One at a time, candidates from 8 crystals that contain gallium are calculated with rev-vdW-DF2 in CP2K, until one shows a minimum direct gap of 2.59 eV within 0.05 eV. Before these calculations, the structures were relaxed with a different method, PBE+D3(BJ). For each candidate, the mean atomic mass is already known:

```
candidate,mean atomic mass (u)
GaSe (R3m),74.3
AlGa2B3N6 (P-6),23.6
Al2Ga3B3N8 (Pmm2),25.5
Ga3InS4 (P3m1),56.5
GaSe (P-6m2),74.3
Ga2In2Se3S (P3m1),79.8
GaInS2 (R3m),62.2
Ga2SeS (R3m),62.6
```

For crystals that contain gallium, earlier results suggest that the minimum direct gap is mostly smaller where the mean atomic mass is higher. The choice of candidates follows this trend.

The first candidate is GaSe (P-6m2), with a minimum direct gap of 0.62 eV.

To bring the value up, a crystal with a lower mean atomic mass is chosen: Al2Ga3B3N8, at 25.5 u. It gives 1.86 eV.

The result is below the target. The next candidate, AlGa2B3N6, has a lower mean atomic mass of 23.6 u and gives 2.59 eV.

This meets the target: AlGa2B3N6 gives 2.59 eV. In all, three runs were needed.